The aim is to find which of 13 crystals of three elements has a minimum direct gap of 0.503 eV, within 0.100 eV. The minimum direct gap is calculated for one candidate at a time with PBE+D3(BJ) in SIESTA 5.4.2. Before these calculations, the structures had been relaxed with r2SCAN. The candidates and their known mean atomic mass are listed below.

| candidate | structure | mean atomic mass (u) |
|---|---|---|
| CaClF | P6_3/mmc | 31.51 |
| Al4GaSb5 | Imm2 | 78.65 |
| SnSeS | Imma | 76.58 |
| Cd5Se4S | Imm2 | 91.00 |
| In2Ge2O7 | Fd-3m | 44.26 |
| Al2InSb3 | Cm | 89.01 |
| GaAlAs2 | R3m | 61.64 |
| In3AsP2 | P3m1 | 80.22 |
| Li2GeO3 | Cmc2_1 | 22.42 |
| CaSb2O6 | P-31m | 42.18 |
| AgGaS2 | I-42d | 60.43 |
| MgZnSe2 | P3m1 | 61.91 |
| MgGeP2 | Pna2_1 | 39.72 |

For crystals of three elements, a higher mean atomic mass has in earlier results usually been accompanied by a smaller minimum direct gap. The next candidate was selected accordingly.

Starting with In3AsP2, the calculated value is 0.307 eV.

The value falls short of the target. The next candidate therefore has a lower mean atomic mass: SnSeS, at 76.58 u, which gives 0.536 eV.

As the result lies within the tolerance, the search ended with this crystal.